Among 12 crystals that contain aluminium, I look for one whose band gap is 4.18 eV within 0.10 eV. Each candidate gets its own PBE0 calculation in VASP.

Earlier calculations provide the mean nearest-neighbour distance for all candidates, as follows.

| candidate | structure | mean nearest-neighbour distance (Å) |
|---|---|---|
| AlIn2Si3C3N3 | P31m | 1.8749 |
| Al2InSi3C3N3 | P31m | 1.8589 |
| Mg2AlAgSe4 | I-42m | 2.4728 |
| AlAgTe2 | I-42d | 2.6726 |
| AlCd2AgTe4 | I-42m | 2.7052 |
| AlCuTe2 | I-42d | 2.6126 |
| Al2CuAgTe4 | I-4 | 2.6454 |
| AlCd2CuTe4 | I-42m | 2.6852 |
| AlAu2BSe4 | I-4 | 2.2502 |
| Na2AlBSe4 | I-4 | 2.3213 |
| Mg2AlCuS4 | I-42m | 2.3198 |
| Al4GeSb2Se | I-42m | 2.5263 |

The choice follows what earlier results show for crystals that contain aluminium, namely that the band gap tends to fall as the mean nearest-neighbour distance rises.

For Mg2AlAgSe4, the first candidate, the band gap comes out as 3.52 eV. Below the target. A crystal with a smaller mean nearest-neighbour distance comes next, AlAu2BSe4 with 2.2502 Å, giving 1.97 eV. With AlAu2BSe4 the result went the wrong way, which shows that the mean nearest-neighbour distance is not the only factor. I carry on. To bring the value up, we go to a smaller mean nearest-neighbour distance. The candidate Al2InSi3C3N3, at 1.8589 Å, gives 4.85 eV. Drawing a straight line through the last two points, I expect the target near a mean nearest-neighbour distance of 1.9499 Å. I take AlIn2Si3C3N3, at 1.8749 Å the nearest one left, and get 4.14 eV. That matches the target of 4.18 eV within the tolerance, and I stop after four runs.